At what pressure does ScAlN2 (P3m1) reach a maximum zone-centre phonon frequency without LO shift of 745 cm⁻¹, within 4 cm⁻¹? Calculations with r2SCAN in the unnamed code can answer that, as follows. Of all the settings one might want, only 0, 5, 10, 15 and 20 GPa can actually be computed.

I started at 0 GPa, which gives 685 cm⁻¹. The first run used a setting at one end of the range, and its value came out too low. That leaves only the settings on one side, so the next run uses 5 GPa. It gives 703 cm⁻¹. From a straight line through the two most recent results, the target should be at about 16.7 GPa. The run at 15 GPa, as close as possible to that, gives 745 cm⁻¹. This result is close enough to 745 cm⁻¹, and the search ends after three runs.